### Finding the pressure that gives KCl (rock salt) the wanted lattice parameter a

This section looks for the pressure that brings the lattice parameter a of KCl (rock salt) to 6.065 Å within 0.010 Å. Each run is a PBE calculation in Quantum ESPRESSO. Runs can only be done at the following settings: 0, 1, 2, 3 and 4 GPa.

At 0 GPa, our first calculation gives 6.377 Å. It helps to remember that pressure usually shortens the lattice parameters. Our value is too high, so 1 GPa is the next setting on the right side, and it gives 6.263 Å. A straight line through the last two runs reaches the target at about 2.7 GPa. The nearest setting available is 3 GPa, which gives 6.100 Å. We moved in the right direction but are not there yet. The next run, further on at 4 GPa, gives 6.037 Å. The target of 6.065 Å lies between the results for the neighbouring settings 3 GPa and 4 GPa, but neither result is within the tolerance. The closer of the two is 4 GPa, with 6.037 Å. A straight line between the two results reaches 6.065 Å at about 3.6 GPa.